So, for BaIF (P4/nmm), we're looking for the share of I replaced by Cl where the volume per atom comes out at 24.467 Å³, within 0.300 Å³. Each run is a PBEsol calculation in GPAW. Before guessing, remember that the setting can only be 0, 25, 50, 75 and 100 %, because those are the runs we are able to do.

Starting with 25 %, the result is 27.315 Å³. Since the value is above the target and one run doesn't show the direction, we add a second run at 50 %, which gives 26.364 Å³. Put a straight line through the last two results and it crosses the target around 100 %. The closest setting on offer is 100 %, which gives 22.752 Å³. From a linear estimate based on the last two runs, the target should be near 76 %, so the next run is at 75 %, the nearest available, giving 24.310 Å³. Here the result is inside the tolerance, and the search is done after four runs.